Screening crystals that contain titanium for a target minimum direct gap

Among 10 crystals that contain titanium, one with a minimum direct gap of 1.5 eV within 0.1 eV is sought. r2SCAN+D3(BJ) calculations in VASP 6.6.1, one candidate at a time.

Earlier calculations give the mean nearest-neighbour distance of each candidate:

```
candidate	structure	mean nearest-neighbour distance (Å)
TiSn2Se3S3	R3	2.527
TiSnSeS3	P3m1	2.523
TiCl4	P2/c	2.253
Hf3TiSe8	C2/m	2.623
TiSnS4	P3m1	2.494
TiPBr	P3m1	2.490
Hf2TiSe5S	P3m1	2.598
Hf2TiSe6	P-3m1	2.627
ZrTiS6	Pm	2.286
ZrTi2Sn2Se10	C2/m	2.609
```

Earlier results for crystals that contain titanium show that a larger mean nearest-neighbour distance mostly goes with a smaller minimum direct gap. This guides the choice of candidates. Starting with TiCl4: minimum direct gap 2.8 eV. The value is above the target, so the next candidate has a larger mean nearest-neighbour distance. This is TiPBr (2.490 Å), which gives 1.5 eV. Close enough to 1.5 eV, so this is the crystal sought.